## Finding the biaxial strain in the (001) plane that gives TiSi (Cmmm) the wanted volume per atom

In this exercise, the biaxial strain in the (001) plane is varied until the volume per atom of TiSi (Cmmm) lies within 0.04 Å³ of 14.60 Å³. The volume per atom is calculated with PBE in CP2K. Keep in mind that calculations are possible at -4.5, -3, -1.5 and 0 % only.

Starting at −4.5 %, the result is 13.84 Å³. So far the result is too low, and it is known that stretching a crystal usually gives it more volume. The search therefore continues with −3 % and obtains 14.07 Å³.

From a linear estimate based on the last two runs, the target lies near +0.5 %. The closest setting we can use is 0 %, giving 14.58 Å³. That is close enough to 14.60 Å³ to lie within the tolerance, so the search stops after three runs.